The question: at which biaxial strain in the plane normal to [001] does the shortest interatomic distance of Ge (P6_3/mmc) reach 2.512 Å, within 0.002 Å? We answer it with PBE calculations in the unnamed plane-wave code. Only -0.73, 0, +0.25, +0.34, +0.72, +0.77 and +1.22 % can be used as settings.

The search begins at 0 %, where the value is 2.490 Å.
So far the value is too low. Physics helps here: stretching a crystal usually moves its atoms apart. The next run therefore uses +0.72 % and gives 2.503 Å.
Draw a straight line through the last two points. It hits the target near +1.218 %. The next run is at +1.22 % and gives 2.511 Å.
This meets the target of 2.512 Å. The search took three runs.

The table sums up the runs. The rows follow the order of calculation.

| strain (%) | shortest distance (Å) |
|---|---|
| 0 | 2.490 |
| 0.72 | 2.503 |
| 1.22 | 2.511 |